# A search among sheets that contain zirconium for a specified interlayer binding energy

Among 8 sheets that contain zirconium, a crystal with an interlayer binding energy of 0.360 J/m², within 0.003 J/m², is sought. The candidates are calculated individually with PBE+D3(BJ) in GPAW. Previous calculations give the following layer spacings for the candidates.

| candidate | form | layer spacing (Å) |
|---|---|---|
| ZrTiBr2 | parallel, Br over a hollow | 9.355 |
| ZrCl | turned 180°, Cl over Cl | 9.319 |
| ZrBrN | turned 180°, Br over N | 9.755 |
| ZrS2 | parallel, S over a deeper S | 5.740 |
| ZrTe2 | parallel, Te over Te | 7.367 |
| ZrTeSe | parallel, Se over Se | 6.355 |
| ZrSeS | parallel, Se over Zr | 6.064 |
| ZrAsBr | turned 180°, As over As | 6.428 |

In earlier results for sheets that contain zirconium, the layer spacing and the interlayer binding energy mostly move in opposite directions, so that a larger layer spacing tends to accompany a lower interlayer binding energy. This informs the choice of candidate.

ZrAsBr is calculated first. Its interlayer binding energy is 0.314 J/m². Since the value falls short of the target, the next candidate has a smaller layer spacing. This is ZrS2 (5.740 Å), which yields 0.388 J/m². A straight line through the last two results puts the target at a layer spacing of about 6.000 Å. Of the remaining candidates, ZrSeS comes closest (6.064 Å), and it gives 0.359 J/m². This crystal therefore meets the requirement, and the search concludes after three runs.